### Target isotopically pure lattice thermal conductivity at 300 K in crystals that contain aluminium

Among 11 crystals that contain aluminium, one with an isotopically pure lattice thermal conductivity at 300 K of 34.38 W/(m K), within 2.00 W/(m K), is sought. The isotopically pure lattice thermal conductivity at 300 K is obtained with PET-MAD-S 1.6 in UPET, one candidate per run. For each candidate, the Debye temperature from earlier calculations is given below.

```
candidate	elastic Debye temperature (K)
Al2GaP3 (Imm2)	489
Al3P2N (Imm2)	653
Al2Ga2SbP3 (Amm2)	380
Al4GaSb5 (I-4)	262
Al2GaSbAs2 (P3m1)	320
Al2HgS4 (I-4)	285
Al5As3P2 (R3m)	431
AlIn5As2P4 (P3m1)	280
Al3GaInP5 (R3m)	435
HgAl2Se4 (I-4)	228
Al2GaInSb4 (P-4m2)	238
```

Among crystals that contain aluminium, a higher Debye temperature has mostly gone with a higher isotopically pure lattice thermal conductivity at 300 K in earlier results. The choice of candidates follows this trend.

Al2HgS4 is calculated first and gives 2.70 W/(m K). The result is too low, so the next candidate has a higher Debye temperature: Al2GaP3, at 489 K. It gives 43.53 W/(m K). Joining the two most recent results by a straight line indicates a Debye temperature of about 443 K. Among those left, Al3GaInP5 (435 K) lies nearest and gives 35.41 W/(m K). This crystal is the one that was looked for, and the search ends here.